Tuning the density of Zr3TiSe2O6 (Pm) by pressure

The question is at which pressure the density of Zr3TiSe2O6 (Pm) reaches 5.15 g/cm³, within 0.03 g/cm³. I answer it with PBE calculations in VASP. My runs are limited to 0, 3, 6 and 12 GPa.

At 6 GPa the result is 5.48 g/cm³.

The value so far is too high. Since pressure raises the density, I moved to 0 GPa, which gave 5.14 g/cm³.

The result is within tolerance of the target, so no further runs are needed. Total: two runs.

By interpolation, the setting for exactly 5.15 g/cm³ is close to 0.18 GPa.